At which share of Si replaced by Sn does SiO2 (P6_3/mmc) have a formation energy of −2.88 eV/atom, within 0.08 eV/atom? This is determined with PBEsol calculations in VASP 6.6.1. Runs are possible only at 0, 25, 50, 75 and 100 %.

At 50 %, the result is −2.04 eV/atom. This is too high, and one run does not show which direction lowers it. A second run at 25 % gives −2.41 eV/atom.

Right direction, too short a step. At 0 % the result is −2.87 eV/atom. With this result inside the tolerance, the search ends. It took three runs.